Calculations with r2SCAN in GPAW are used to find the pressure at which the volume per atom of Si3Ge3PbC (R3m) comes to 18.9 Å³, to within 0.1 Å³. Calculations are available only at 0, 1.5, 3 and 6 GPa.

The first run, at 0 GPa, gives 20.1 Å³. Because pressure lowers the volume per atom, a value that is too high points to 3 GPa as the next setting. This run gives 19.5 Å³.

The last two results, joined by a straight line, point to about 6.0 GPa. The nearest available setting is used, at 6 GPa, and gives 18.9 Å³. The value is thus close enough to the target of 18.9 Å³, and the search concludes.